# Search among crystals of space group Ama2 for a target band gap

To identify which of 10 crystals of space group Ama2 reaches a band gap of 2.18 eV, within 0.10 eV, the candidates are calculated in turn with HSE06@PBE in GPAW 26.7.0. Relaxation of the structures had been carried out beforehand with r2SCAN.

The mean atomic mass of each candidate is already known and is listed below.

| candidate | mean atomic mass (u) |
|---|---|
| LiHS | 13.3 |
| Ag2GePbS4 | 78.0 |
| BaMgS2O7 | 30.7 |
| SiO2 | 20.0 |
| Ag2GePbO4 | 69.9 |
| In2PbO4 | 71.5 |
| BaHgGeSe4 | 103.8 |
| In2CdTe4 | 121.8 |
| Ga2HgS4 | 66.9 |
| Sr2SnS4 | 60.3 |

For crystals of space group Ama2, a higher mean atomic mass has mostly been found together with a smaller band gap. The next candidate is chosen on this basis. For SiO2, taken first, the band gap is found to be 7.58 eV. As the value is too high, In2CdTe4 is calculated next, its mean atomic mass being higher at 121.8 u. The result is 0.97 eV. With a straight line through the last two results, the target is placed at a mean atomic mass of about 103.2 u. Of the candidates left, BaHgGeSe4 is nearest, at 103.8 u, and the result is 2.22 eV. This crystal is therefore the one sought, and the search is ended.